We ask which of 12 crystals that contain copper has a formation energy of -0.1530 eV/atom, within 0.0100 eV/atom. We compute the formation energy for one candidate at a time with PET-OMAD-S in UPET.

Known values of the volume per atom, from earlier calculations, are listed for each candidate in the table.

```json
[
  {"candidate": "Cu2HgSiTeSeS2 (Cm)", "volume per atom (Å³)": 21.57},
  {"candidate": "Cu3BiSe4 (C2/m)", "volume per atom (Å³)": 19.69},
  {"candidate": "AlCu2Ag2 (I4mm)", "volume per atom (Å³)": 14.11},
  {"candidate": "Li3Cu (Cu3Au type)", "volume per atom (Å³)": 14.89},
  {"candidate": "AlCuW (Imma)", "volume per atom (Å³)": 13.23},
  {"candidate": "Cu2HgSnTeSeS2 (Cm)", "volume per atom (Å³)": 23.63},
  {"candidate": "CuPt3 (Cmmm)", "volume per atom (Å³)": 14.19},
  {"candidate": "AlCu (CsCl type)", "volume per atom (Å³)": 12.90},
  {"candidate": "Zr2Cu (I4/mmm)", "volume per atom (Å³)": 18.73},
  {"candidate": "CuIr2 (I4/mcm)", "volume per atom (Å³)": 13.39},
  {"candidate": "In5CuSe8 (F-43m)", "volume per atom (Å³)": 25.04},
  {"candidate": "CuAu2Sn3 (R-3c)", "volume per atom (Å³)": 21.18}
]
```

Previous results on crystals that contain copper indicate that the formation energy is mostly lower where the volume per atom is larger. The search relies on this trend.

1. The first candidate is AlCu2Ag2. Its formation energy comes out as -0.0541 eV/atom.
2. Since the value is above the target, we try Li3Cu, with a larger volume per atom of 14.89 Å³. This gives 0.0623 eV/atom.
3. Contrary to the trend, Li3Cu takes us further from the target. This shows that the volume per atom does not decide everything. We continue. Since the value is above the target, we try Cu3BiSe4, with a larger volume per atom of 19.69 Å³. This gives -0.1248 eV/atom.
4. A linear estimate from the last two results suggests a volume per atom near 20.41 Å³. The closest remaining candidate is CuAu2Sn3, with 21.18 Å³. Its result is -0.1548 eV/atom.

This lies within the tolerance, so this crystal is the one looked for.